We determine the biaxial strain in the (100) plane at which AgO (I4_1/a) attains a volume per atom of 13.411 Å³ to within 0.020 Å³, using PBEsol in VASP. Only the settings -1.5, 0, +1.5 and +3 % are admissible for the calculations.

A first calculation at 0 % returns 13.161 Å³.
The value obtained so far is too low. It is known that stretching a crystal usually gives it more volume, so the search moves to +1.5 % and obtains 13.284 Å³.
From a straight line through the last two runs, the target lies near +3.0 %. Running at the nearest setting, +3 %, yields 13.411 Å³.
This value falls inside the tolerance, which concludes the search.